Screening of crystals of two elements for a target effective hole mass

To identify a crystal with an effective hole mass of 0.21 mₑ (tolerance 0.03 mₑ) among 10 crystals of two elements, PBEsol calculations were run in VASP 6.6.1 for one candidate at a time. The table below gives the band gap for each candidate, as obtained in previous calculations.

| candidate | band gap (eV) |
|---|---|
| CdSe (wurtzite) | 0.531 |
| NaO (Immm) | 1.887 |
| Cs2Te3 (Cmc2_1) | 0.511 |
| NaBr (rock salt) | 4.080 |
| SiS2 (P4_12_12) | 2.125 |
| BaI2 (Pnma) | 3.159 |
| Si9Ge (Imm2) | 0.402 |
| TiO2 (fluorite) | 1.072 |
| PtS (P4_2/mmc) | 0.456 |
| Os2Si3 (P-4c2) | 0.688 |

For crystals of two elements, previous results indicated that a larger band gap was mostly accompanied by a larger effective hole mass. This trend was used to choose the next candidate.

A first calculation for PtS yielded an effective hole mass of 0.33 mₑ.

The value was above the target. A crystal with a smaller band gap, Si9Ge at 0.402 eV, was calculated next and yielded 0.21 mₑ.

With this result, the crystal that was looked for had been found.